### Screening crystals that contain magnesium for a crystal with a given minimum direct gap

Among 9 crystals that contain magnesium, we look for one with a minimum direct gap of 1.55 eV, to within 0.09 eV. Calculations use PBE+D3 in VASP 6.6.1, one candidate per run. The geometries were taken from an earlier relaxation with PBEsol.

Below, each candidate appears with its mean atomic mass, which is already known.

| candidate | structure | mean atomic mass (u) |
|---|---|---|
| MgGeN2 | Pna2_1 | 31.2 |
| MgZnHgTe3 | P3m1 | 112.2 |
| MgZn2CdO4 | Amm2 | 41.4 |
| MgZn3O4 | Amm2 | 35.6 |
| Mg4Se3S | Cm | 45.8 |
| MgZnO2 | R-3m | 30.4 |
| MgZnO2 | Amm2 | 30.4 |
| MgZn3O4 | P3m1 | 35.6 |
| MgZnO2 | P3m1 | 30.4 |

Earlier results for crystals that contain magnesium point to a trend. A higher mean atomic mass mostly comes with a smaller minimum direct gap, so we pick candidates accordingly. For MgZnO2 (R-3m), the first crystal calculated, the minimum direct gap is 2.96 eV. The value is above the target. A higher mean atomic mass is therefore sought, and Mg4Se3S (45.8 u) is calculated next, giving 2.78 eV. That result is too high, so a crystal with a higher mean atomic mass comes next: MgZnHgTe3, whose mean atomic mass is 112.2 u. It gives 0.42 eV. The search comes up empty this time. Every result so far, together with the rule we followed, points to a mean atomic mass between 45.8 u and 112.2 u for the wanted crystal. Yet no untried candidate has a value in that window. MgZnHgTe3 came closest, with 0.42 eV.